# Crystals that contain tantalum: a search on formation energy

Question: which of 12 crystals that contain tantalum has a formation energy of -1.409 eV/atom, within 0.040 eV/atom? We calculate the formation energy one candidate at a time, using PBE in Quantum ESPRESSO. We already have mean nearest-neighbour distances for all candidates from earlier calculations. They are listed below.

| candidate | structure | mean nearest-neighbour distance (Å) |
|---|---|---|
| TaMoN2 | Imm2 | 2.1878 |
| TaNb2W2 | I4/mmm | 2.7945 |
| ZrTaCN | P3m1 | 2.2416 |
| TaCo | CsCl type | 2.6639 |
| TaNbSe5 | Pmn2_1 | 2.3962 |
| TaInGe2O6 | P4/mmm | 2.1322 |
| TaNbP2 | P-6 | 2.4454 |
| TiTaMo10 | I4/mmm | 2.7340 |
| TaPb2BiS6 | C2/m | 2.5761 |
| Ta2SiGe | Immm | 2.6008 |
| NaLiTa2S6 | R3 | 2.3988 |
| HfTa2Nb2C5 | R-3m | 2.2445 |

We pick candidates using earlier results for crystals that contain tantalum. In that group, mean nearest-neighbour distances and formation energies mostly rise together.

We start with NaLiTa2S6. The result is -0.951 eV/atom. Above target. The next choice is TaMoN2, with a smaller mean nearest-neighbour distance of 2.1878 Å. Its result is -0.765 eV/atom. TaMoN2 went the wrong way. The mean nearest-neighbour distance alone does not decide the outcome. Since the value is too high, we look for a smaller mean nearest-neighbour distance. TaInGe2O6 has 2.1322 Å. It gives -1.426 eV/atom. This crystal meets the target of -1.409 eV/atom within the tolerance. We stop here, after three runs.